Which of the films that contain rhodium has the wanted maximum atomic spin moment?

We have 8 films that contain rhodium. We look for one with a maximum atomic spin moment of 2.0 μB, within 0.1 μB. Each candidate is calculated separately with PBE, using GPAW. Structure relaxation was done earlier, with PBEsol.

From earlier calculations, each candidate has a known density of states near the Fermi level. The table gives them.

```
candidate       crystal structure                     film  DOS within 0.2 eV of the Fermi level (states/eV per atom)
Co2PtRh(001)                    –   9 Å, Rh at the surface                                                       1.17
CoRh(11-20)                  R-3m                    5.2 Å                                                       1.37
TiFeRh2(110)                    –   8 Å, Ti at the surface                                                       1.01
FeRh(110)                       –   8 Å, Fe at the surface                                                       0.84
Co2Rh(001)                      –  12 Å, Co at the surface                                                       1.45
Co4Pt2Rh3(001)                  –  12 Å, Pt at the surface                                                       1.44
MnRh(110)                       –   8 Å, Mn at the surface                                                       1.02
MnRh2Re(110)                    –   8 Å, Re at the surface                                                       1.21
```

Among films that contain rhodium, a higher density of states near the Fermi level mostly goes with a smaller maximum atomic spin moment. This is known from earlier results, and it guides our choice.

First we calculate MnRh(110). This gives 3.6 μB. We are too high. A crystal with a higher density of states near the Fermi level should help. Co2Rh(001) has 1.45 states/eV per atom and gives 1.8 μB. The last two results define a straight line. On it, the target falls at a density of states near the Fermi level of about 1.40 states/eV per atom. CoRh(11-20) comes closest, with 1.37 states/eV per atom, and gives 2.0 μB. This crystal is the one we were looking for.